### Finding the share of P replaced by As at which GaIn2P3 (Imm2) reaches a target lattice parameter b

Here the share of P replaced by As is varied until the lattice parameter b of GaIn2P3 (Imm2) comes to 12.7866 Å, allowing 0.0100 Å either way. Each run is a MACE-MPA-0 calculation in MACE. Only the following settings can be run: 0, 16.7, 50, 83.3 and 100 %.

A first run at 100 % comes out at 12.8216 Å.

The first run used a setting at one end of the range, and its value came out too high. That leaves only the settings on one side, so the next run uses 83.3 %. It gives 12.7580 Å.

Between the neighbouring settings 83.3 % and 100 % the result passes through 12.7866 Å, but neither run lands within tolerance, so no setting qualifies. The nearest is 83.3 %, giving 12.7580 Å. A linear estimate between the two places the target near 91 %.